Using rSCAN in VASP, we will calculate the mean nearest-neighbour distance of 8 crystals of space group R3m that contain arsenic one by one until we find one at 2.826 Å, allowing a deviation of 0.010 Å. The following table shows the mean atomic mass of each candidate, known in advance.

```
candidate  mean atomic mass (u)
Ga2SbAs                   84.03
Tl3AsSe3                 132.14
Tl3AsS3                  112.03
Tl3AsO3                  105.15
Al2AsP                    39.96
AlGaSbAs                  73.35
BiAs                     141.95
AlInAs2                   72.91
```

For crystals of space group R3m that contain arsenic, earlier results show a common pattern: when the mean atomic mass is higher, the mean nearest-neighbour distance is mostly larger as well. Let's use that to pick candidates.

1. Starting with Al2AsP, the calculation yields 2.391 Å.
2. This is too low, so a crystal with a higher mean atomic mass is taken next: Tl3AsS3, with 112.03 u. It gives 2.594 Å.
3. That falls short, so the next candidate is BiAs, with a higher mean atomic mass of 141.95 u. Its result is 2.822 Å.

Here we have found the crystal we wanted, after three runs.